Dependence of the density of Sb (R-3m) on biaxial strain in the (0001) plane

This search determines the biaxial strain in the (0001) plane that brings the density of Sb (R-3m) to 6.709 g/cm³ (tolerance 0.010 g/cm³). Each run is a PBEsol calculation in VASP 6.6.1. Runs are available only at -2.4, -1.2, 0, +1.2 and +2.4 %.

The first run, at 0 %, gives 6.784 g/cm³. The current value is too high, and stretching a crystal usually lowers its density. This points to +1.2 % as the next setting. It gives 6.710 g/cm³. This meets the target of 6.709 g/cm³ within the allowed deviation. No further runs are needed.